The question here is at which strain along [100] under uniaxial stress the volume per atom of NbW3SeS7 (Cm) reaches 17.81 Å³, within 0.03 Å³, and calculations with PBE+D3(BJ) in VASP 6.6.1 are used to answer it. The search is confined to the settings -2, -1, 0, +1 and +2 %, since these are the only ones at which a run can be made.

The search opens with a run at +2 %, which gives 18.23 Å³. It is known that stretching a crystal usually gives it more volume. With the current value too high, this fixes the side on which the search must continue, and the run with +1 % returned 18.09 Å³. Drawing a straight line through the last two points, one expects the target near −1.0 %. The run at −1 %, the nearest setting to this, yields 17.79 Å³. The result falls within the tolerance of the target, and the search is complete after three runs.